I want to find which of 8 crystals that contain silicon has an effective electron mass of 0.13 mₑ, within 0.01 mₑ. I calculate the effective electron mass for one candidate at a time with LDA in CP2K. Before these runs, the structures were relaxed with HSE06. Listing the band gap of each candidate, taken from calculations done before:

```
candidate              band gap (eV)
MgSiSb2 (I-42d)                 0.92
Cd2SiSnP4 (I-4)                 1.02
MgSiSbAs (P-4)                  1.05
Si3Ge4SnC8 (Fmm2)               1.64
SiGe4Sn3C8 (Fmm2)               1.52
CdSiP2 (I-42d)                  1.28
MgSiSbAs (I2_12_12_1)           0.73
MgSiAs2 (I-42d)                 1.43
```

Among crystals that contain silicon, a larger band gap has mostly gone with a larger effective electron mass in earlier results, so I let that guide the choice. Candidate 1 is MgSiSb2. Result: 0.08 mₑ. The result is below the target, so I picked Cd2SiSnP4, with a larger band gap of 1.02 eV. Result: 0.09 mₑ. The last two results point, along a straight line, to a band gap near 1.42 eV. I ran MgSiAs2, whose band gap is 1.43 eV, and got 0.34 mₑ. A straight line through the last two results puts the target at a band gap of about 1.09 eV. Among those left, MgSiSbAs (P-4) comes nearest (1.05 eV), and it gives 0.13 mₑ. Good enough: this crystal meets the target, and it took four runs.